Here the aim is to find, among 14 point defects in crystals that contain sulfur, one with a change in volume per atom of 0.86 %, within 0.20 %. The calculations use r2SCAN in VASP and cover one candidate at a time. The table below lists the distance to the site's neighbours of each candidate. These values come from earlier calculations.

| candidate | crystal structure | defect | mean distance to neighbours (Å) |
|---|---|---|---|
| GeSnTeS | R3m | P-doped, cell of 28 atoms | 2.466 |
| InCuTeS | R3m | Pt-doped, cell of 28 atoms | 2.524 |
| ZnCuTeS | R3m | 14.3% Sb | 2.659 |
| ZnAl2S4 | I-4 | 25% Ge | 2.400 |
| Mg2InCuS4 | I-42m | Ag-doped, cell of 32 atoms | 2.529 |
| CdHgS2 | R3m | Zn-doped, cell of 28 atoms | 2.354 |
| Zn3TeSeS | P3m1 | I-doped, cell of 36 atoms | 2.824 |
| RuGeS | Pmn2_1 | 12.5% Mn | 2.434 |
| SiS2 | I-42d | Mn-doped, cell of 24 atoms | 2.216 |
| Cd5HgS6 | Pm | Al-doped, cell of 24 atoms | 2.293 |
| CdAg2SnSeS3 | Cm | 16.7% Cl | 2.798 |
| TiSn3Se4S4 | Cm | Br-doped, cell of 24 atoms | 2.876 |
| Cd2HgTeS2 | P3m1 | P-doped, cell of 24 atoms | 2.479 |
| Zn2GaCuS4 | I-42m | 6.25% Br | 2.623 |

The choice is guided by earlier results. For point defects in crystals that contain sulfur, those with a larger distance to the site's neighbours mostly show a larger change in volume per atom.

The first candidate is Br-doped TiSn3Se4S4. Its change in volume per atom comes out as 1.56 %. The value is too high. So the search moves to a smaller distance to the site's neighbours. The next candidate is CdAg2SnSeS3 with 16.7% Cl (2.798 Å), which gives 2.83 %. Against the rule of thumb, CdAg2SnSeS3 with 16.7% Cl moved the result away from the target. So the distance to the site's neighbours is only a rough guide. The search goes on. Since the value is too high, the next candidate has a smaller distance to the site's neighbours: Zn2GaCuS4 with 6.25% Br, with 2.623 Å. Result: 2.68 %. The result is too high. The next candidate is RuGeS with 12.5% Mn, with a smaller distance to the site's neighbours of 2.434 Å. It gives 0.70 %. That matches the target. No further crystal needs to be checked.